### Finding the share of Si replaced by Ge that gives ZrHfCo4Si4 (Cmmm) a target formation energy

The task is to find the share of Si replaced by Ge at which ZrHfCo4Si4 (Cmmm) has a formation energy of -0.79 eV/atom, to within 0.02 eV/atom. The calculations use PBE in VASP 6.6.1. Our choice is restricted to 0, 25, 50, 75 and 100 %, because these are the only settings at which a run can be done.

The starting run at 50 % comes out at -0.61 eV/atom.

Too high. With only one point we do not yet know which way to move, so we run at 0 % and get -0.79 eV/atom.

This is close enough to -0.79 eV/atom, so the search is complete after two runs.